## Candidate search for a given effective electron mass among crystals of space group Pnma

The question is which of 9 crystals of space group Pnma reaches an effective electron mass of 0.42 mₑ within 0.04 mₑ. Calculations with PBE in CP2K address one candidate at a time.

The minimum direct gap of each candidate is known from earlier calculations:

```
candidate  minimum direct gap (eV)
SnAs2S4                        0.7
YF3                            7.7
TlAgTe                         0.7
Al2SnO5                        2.5
ScF3                           5.7
PbAs2S4                        0.9
SrCaSi                         0.5
SrCaSn                         0.3
GeAs2S4                        0.9
```

Among crystals of space group Pnma, a larger minimum direct gap mostly goes with a larger effective electron mass, according to earlier results. The search uses this. First candidate: SrCaSn. Its effective electron mass is 0.19 mₑ. Below target. PbAs2S4, whose minimum direct gap is larger at 0.9 eV, gives 0.27 mₑ. From a straight line through the last two points, the target corresponds to a minimum direct gap of about 2.0 eV. Al2SnO5, at 2.5 eV, comes nearest among those left and yields 0.36 mₑ. The value is too low. ScF3, with a larger minimum direct gap of 5.7 eV, comes next and gives 3.53 mₑ. The search ended without a match. The results so far and the search rule place the wanted minimum direct gap between 2.5 eV and 5.7 eV. No untried candidate falls in that range. The closest result was for Al2SnO5, at 0.36 mₑ.